Target: a mean nearest-neighbour distance of 2.2396 Å for TiTaNb2C4 (P2/m), within 0.0020 Å. Setting: biaxial strain in the (100) plane. Method: PET-OMat-S in UPET 0.3.1. Calculations are available only at -1.2, 0, +1.2 and +2.4 %.

Run one uses 0 % and gives 2.2164 Å. So far the value is too low. The next setting is +1.2 %, chosen because stretching a crystal usually moves its atoms apart. It gives 2.2274 Å. A straight line through the last two points meets the target near +2.5 %. We take +2.4 %, the nearest setting, which gives 2.2394 Å. It matches the target of 2.2396 Å within the tolerance. No further runs are needed.